We searched 14 films that contain scandium for one with a band gap of 0.85 eV, within 0.05 eV, calculating the band gap of each candidate in turn with PBEsol in VASP. The mean nearest-neighbour distance of each candidate was already known from earlier calculations and is listed below.

```
candidate        crystal structure                    film  mean nearest-neighbour distance (Å)
Sc2TaNbGa4(110)                  –  8 Å, Ta at the surface                                 2.80
YSc4N5(100)                   I4/m                   7.2 Å                                 2.10
ScGaN2(11-20)                 R-3m                   9.3 Å                                 2.03
ScN(110)                 rock salt                  11.1 Å                                 2.16
Y2ScBiN4(11-20)                  –  8 Å, Bi at the surface                                 2.17
ScBi(001)                rock salt                   9.0 Å                                 2.92
Sc3Al2N5(110)               I4/mmm                   8.7 Å                                 2.07
ScInPN(11-20)                  R3m                   5.6 Å                                 2.15
ScIn3(111)              Cu3Au type                   7.7 Å                                 3.09
Sc3InN4(010)                  C2/m                   4.8 Å                                 2.18
YScAlN3(11-20)                P3m1                   4.8 Å                                 2.05
ScP(001)                 rock salt                  15.8 Å                                 2.60
LiScTe4(001)                P2_1/c                  13.9 Å                                 2.80
ScAl2InN4(110)                Imma                  10.8 Å                                 2.08
```

We used a trend seen in earlier results for films that contain scandium: a larger mean nearest-neighbour distance mostly went with a smaller band gap.

First, LiScTe4(001) was calculated, giving a band gap of 0.52 eV. Since the value was too low, the next candidate had a smaller mean nearest-neighbour distance. This was ScP(001), with a mean nearest-neighbour distance of 2.60 Å, and it gave 0.00 eV. Against expectation from the rule of thumb, the value for ScP(001) moved away from the target, so other factors besides mean nearest-neighbour distance played a part. The search was continued. With the result too low, we chose ScGaN2(11-20), whose mean nearest-neighbour distance of 2.03 Å was smaller. Its calculation gave 1.16 eV. A straight line through the last two results put the target at a mean nearest-neighbour distance of about 2.18 Å. Of the candidates left, Sc3InN4(010) came nearest, at 2.18 Å, and it gave 0.00 eV. From the last two results, a linear estimate pointed to a mean nearest-neighbour distance of about 2.07 Å. Among the remaining candidates, Sc3Al2N5(110) was closest, with 2.07 Å, and its result was 0.82 eV. This was the crystal in question, found after five runs.